Locating the pressure at which HfO2 (P2_1/c) attains a target mean nearest-neighbour distance

Objective: the pressure at which HfO2 (P2_1/c) has a mean nearest-neighbour distance of 2.066 Å, to within 0.001 Å. Method: PBE as implemented in SIESTA. Calculations are available only at the following settings: 0, 2.5, 5 and 7.5 GPa.

The first run, at 0 GPa, gives 2.083 Å.
It is known that pressure usually brings the atoms closer together. As the value so far is too high, the search moves to 2.5 GPa, which gives 2.077 Å.
The linear estimate is 7.1 GPa. The nearest setting, 7.5 GPa, is calculated next and gives 2.066 Å.
This meets the target of 2.066 Å within tolerance, and the search stops.